**Search for the share of Pd replaced by Ni that gives Ti2TaPd3Ge3 (Amm2) a target volume per atom**

At which share of Pd replaced by Ni does Ti2TaPd3Ge3 (Amm2) have a volume per atom of 15.28 Å³? A deviation of up to 0.08 Å³ is accepted. The search uses PBEsol calculations run in VASP. Runs are possible only at the following settings: 0, 33.3, 66.7 and 100 %.

The first setting is 33.3 %. It yields 14.75 Å³. The value is too low. A single run cannot show the direction. So a second run is made at 100 %, giving 13.63 Å³. A linear estimate from the last two runs gives about 2 %. The closest setting available is 0 %. The run there gives 15.33 Å³. This lies within the tolerance. The search ends after three runs.